This search covers 12 crystals that contain phosphorus. The target is a minimum direct gap of 0.33 eV, within 0.08 eV. r2SCAN calculations in VASP are run for one candidate at a time. Structural relaxation was done separately, using PBEsol.

Below, the candidates are listed with their known mean atomic mass.

```
candidate          mean atomic mass (u)
AlGa2As2P (I-4m2)                 57.87
Al5Sb2P3 (I-4m2)                  47.14
In7As3P4 (Cm)                     82.31
Ge3P2N2 (P2_1/m)                  43.98
Al4Sb3P (Pmm2)                    63.02
In8As7P (I-42m)                   92.12
Al5As4P (I-4)                     46.56
Al4As3P (Amm2)                    45.46
GaIn2AsP2 (I-4m2)                 72.71
Al6GaP7 (R3m)                     32.03
In4As3P (Amm2)                    89.38
Al5SbAs2P2 (Imm2)                 46.85
```

Earlier results for crystals that contain phosphorus show that those with a higher mean atomic mass mostly have a smaller minimum direct gap. This trend guides the choice of candidates.

Candidate one is Al5Sb2P3. Its calculated minimum direct gap is 1.21 eV. This is too high. A crystal with a higher mean atomic mass is next: Al4Sb3P, with 63.02 u. It gives 0.95 eV. The result exceeds the target. So we choose In7As3P4, whose mean atomic mass is higher at 82.31 u. Its result is 0.68 eV. The value is above the target. The next candidate needs a higher mean atomic mass. In8As7P has 92.12 u and gives 0.24 eV. From a linear estimate through the last two points, the target lies at a mean atomic mass of about 90.11 u. In4As3P, at 89.38 u, comes closest and returns 0.33 eV. This matches the target of 0.33 eV within the tolerance. It is the crystal that was sought.